### Determination of the share of Nb replaced by W giving a set volume per atom for TaNbC2 (P-6m2)

Task: find the share of Nb replaced by W at which TaNbC2 (P-6m2) has a volume per atom of 11.16 Å³ (tolerance 0.04 Å³). Method: PET-OMat-S, in UPET. Given: calculations can be carried out at 0, 33.3, 66.7 and 100 % and at no intermediate or further setting.

First result, at 66.7 %, is 11.25 Å³. Since the value is too high and one run cannot show the direction, the next run is at 100 %. It gives 11.05 Å³. The target 11.16 Å³ falls between the results for 66.7 % and 100 %, which are adjacent settings. Both miss the tolerance. Closest: 66.7 %, at 11.25 Å³. A straight line between the two results crosses the target near 82 %.